This search looks for the biaxial strain in the (10-10) plane that gives ZnCd3SeS3 (R3m) a band gap of 0.89 eV, with a tolerance of 0.01 eV. All runs use PBEsol in the unnamed code. The available settings are limited to 0, +0.8, +1.6 and +2.4 %.

Starting at +0.8 % gives a value of 0.95 eV. The value is above the target. To find the direction, a second run is made at 0 %, giving 1.01 eV. By a straight line through the two latest values, the target lies at about +1.60 %. At +1.6 %, the nearest setting, the result is 0.88 eV. This is within the tolerance. The search ends after three runs.